Using the unnamed code with PBE, runs for BaAu2PbO4 (C2/m) at different values of biaxial strain in the (001) plane are made until the density comes within 0.01 g/cm³ of 8.18 g/cm³. Runs can be done at -1.5, -0.75, 0, +0.75 and +1.5 % only.

At 0 %, the first calculation returns 8.24 g/cm³. With the value too high and the fact that stretching a crystal usually lowers its density, +0.75 % is the next setting to run. It yields 8.18 g/cm³. That is within tolerance, so the search stops here.